We now ask at which biaxial strain in the (001) plane the volume per atom of CuAu3Sn4 (C2/m) reaches 22.748 Å³, to within 0.040 Å³, and we answer this with calculations using optB88-vdW in SIESTA 5.4.2. We should keep in mind that runs are possible only at -2, -1, 0, +1 and +2 %.

Our first run is made at 0 % and returns 22.912 Å³. We know that stretching a crystal usually gives it more volume. With the current value too high, this points us toward -1 %, and the run there gives 22.748 Å³. Since this is within the tolerance of the target, the search ends at this point.